Here is our question. Which of 9 crystals that contain scandium has a minimum direct gap of 0.57 eV, within 0.05 eV? We calculate the minimum direct gap for one candidate at a time, using RPBE in PySCF 2.15.1. Keep in mind how the structures were prepared. They were relaxed earlier with PBEsol.

The mean atomic mass does not need to be calculated. The table below gives it for every candidate.

| candidate | mean atomic mass (u) |
|---|---|
| ScAlN2 (P4/mmm) | 24.99 |
| Sc5InN6 (P2/m) | 35.30 |
| Sc5AlN6 (P2/m) | 27.98 |
| Sc5GaN6 (P2/m) | 31.55 |
| YScAlN3 (P3m1) | 33.81 |
| ScBiO3 (R3c) | 60.39 |
| Sc3InN4 (Cmmm) | 38.21 |
| Sc3GaN4 (Cmmm) | 32.58 |
| Sc3AlN4 (Cmmm) | 27.23 |

Here is a useful pattern from earlier results. Among crystals that contain scandium, the minimum direct gap is mostly larger when the mean atomic mass is higher. This guides the search.

1. Our first choice is Sc3AlN4. For it we obtain 0.31 eV.
2. The target is higher than this. We move to a crystal with a higher mean atomic mass. That is Sc5GaN6, at 31.55 u. The result is 0.35 eV.
3. This falls short of the target. Next we look for a higher mean atomic mass. We take YScAlN3, whose mean atomic mass is 33.81 u. It yields 1.53 eV.
4. A linear estimate from the last two results places the target near a mean atomic mass of 31.97 u. The closest remaining candidate is Sc3GaN4, at 32.58 u, giving 0.55 eV.

So this crystal matches the target of 0.57 eV. We can stop the search now.